## What share of Sb replaced by As gives Ga2In4Sb3P3 (Cm) the formation energy we want?

We want the share of Sb replaced by As at which Ga2In4Sb3P3 (Cm) has a formation energy of −0.152 eV/atom, to within 0.005 eV/atom, and we find it with PBEsol calculations in VASP. Results can be obtained for 0, 33.3, 66.7 and 100 % and nothing in between.

To begin with, a run at 100 % gives −0.231 eV/atom. The opening run sat at one end of the range of settings, and its value was too low. With only one direction left to explore, we move to 33.3 %, which produces −0.151 eV/atom. This is close enough to the target of −0.152 eV/atom, and the search stops.